### Search for the strain along [0001] under uniaxial stress that gives Sc2InN3 (P-3m1) a target uniaxial stress

Target: a uniaxial stress of -1.47 GPa for Sc2InN3 (P-3m1), within 0.30 GPa, reached by adjusting the strain along [0001] under uniaxial stress. Each run is a CHGNet 0.3.0+D3(BJ) calculation in the chgnet package. Only the settings -2, -1, +1 and +2 % can be used for runs.

At +1 %, the first result is 1.45 GPa.

The value so far is too high. Since more stretching needs more tensile stress, -2 % was run next. It gave -3.07 GPa.

A linear estimate from the last two runs puts the target near -0.9 %. The closest setting available is -1 %, which gives -1.60 GPa.

This result lies within the tolerance, so no further runs are needed. Total: three runs.

The runs are collected in the following table, in the order in which they were carried out.

```
strain (%)	uniaxial stress (GPa)
1	1.45
-2	-3.07
-1	-1.60
```